**Searching over the strain along [100] under uniaxial stress for a wanted uniaxial stress in B3PN2 (Imm2)**

At which strain along [100] under uniaxial stress does the uniaxial stress of B3PN2 (Imm2) reach -8.70 GPa, within 0.90 GPa? Calculations with GFN1-xTB in tblite should answer this. Calculations can be done at -1.6, -0.8, +0.8 and +1.6 % and at no other setting.

At +0.8 %, the result is 4.20 GPa. The value so far is too high. Since more stretching needs more tensile stress, the next setting to try is -1.6 %. It gives -9.13 GPa. That is within the tolerance, so the search stops here.